I looked for the strain along [0001] under uniaxial stress at which HfZnO3 (R32) has a volume per atom of 12.10 Å³, allowing 0.01 Å³ either way, using SevenNet-l3i5 in SevenNet. The calculations can only be carried out at 0, +0.75, +1.5 and +2.25 %, so the answer is limited to these settings.

The calculation at 0 %, the first of the series, gave 11.99 Å³. With the result too low, I relied on the fact that stretching a crystal usually gives it more volume. That points towards +1.5 %, which gave 12.10 Å³. As this is within the tolerance, no further runs were needed. The search took two runs in total.